We looked for an effective hole mass of 1.703 mₑ, within 0.070 mₑ, among 8 crystals of space group R-3. One candidate at a time was calculated with rVV10 in the unnamed code. The band gap of each candidate is known from earlier calculations and is listed below.

| candidate | band gap (eV) |
|---|---|
| La2MnCdO6 | 1.9 |
| ZnSiSe3 | 0.3 |
| Ag2ReCl6 | 0.7 |
| Na2ReCl6 | 0.9 |
| Cu2ReCl6 | 0.4 |
| SiBiTe3 | 0.4 |
| MnSbS3 | 0.3 |
| Li2ReCl6 | 0.9 |

In earlier results for crystals of space group R-3, crystals whose band gap is larger mostly have a larger effective hole mass. We rely on this trend when selecting candidates.

For the first candidate, MnSbS3, the effective hole mass came out as 1.037 mₑ. Since the value was below the target, we chose a crystal with a larger band gap. The choice was Ag2ReCl6, at 0.7 eV, which gave 1.706 mₑ. It is therefore the crystal that was looked for. The search required two runs.